**Which strain along [001] under uniaxial stress gives TaVSe4 (Cmmm) the wanted uniaxial stress**

To find the strain along [001] under uniaxial stress that gives TaVSe4 (Cmmm) a uniaxial stress of −0.28 GPa within 0.03 GPa, I ran CHGNet 0.3.0 calculations in the chgnet package. We can only run the calculations at -1.5, -0.75, +0.75 and +1.5 %.

Starting at +0.75 % gives 0.15 GPa. The value so far is too high. Since more stretching needs more tensile stress, the next run was −0.75 %, which gave −0.29 GPa. That is close enough to −0.28 GPa, so no further runs are needed.